**Search for the shear strain between [001] and [110] that gives AlSb (zinc blende) a target band gap**

The question is at which shear strain between [001] and [110] the band gap of AlSb (zinc blende) reaches 0.741 eV, within 0.020 eV. Calculations with PBEsol in Quantum ESPRESSO answer it. No runs can be made at settings other than 0, +1.8, +3.6 and +5.4 %.

The search starts at 0 %. The result is 1.140 eV. The first run used a setting at one end of the range. Its result was too high. Only settings on one side now remain. The next run uses +3.6 %. It gives 0.910 eV.

The last two results define a straight line. It meets the target near +6.2 %. The next run is at +5.4 %, the nearest available setting, and gives 0.732 eV. This value is within the tolerance around the target of 0.741 eV. The search is complete after three runs.